This section finds the biaxial strain in the (001) plane that gives K2NbSbO6 (P4/mmm) a density of 5.17 g/cm³. The tolerance is 0.01 g/cm³. PBEsol calculations in Quantum ESPRESSO 7.5 are used. Calculations can be done at -2.4, -1.6, -0.8 and 0 % only.

The first run, at 0 %, gives 5.12 g/cm³.
The last result is too low, and stretching a crystal usually lowers its density. The next setting is −1.6 %. It yields 5.26 g/cm³.
Drawing a straight line through the last two results gives about −0.57 %. At −0.8 %, the nearest setting, the result is 5.19 g/cm³.
The results for −0.8 % and 0 % lie on either side of 5.17 g/cm³. The two settings are neighbours, and both results miss the tolerance. −0.8 % is the closest, with 5.19 g/cm³. A straight line between the results reaches the target at roughly −0.57 %.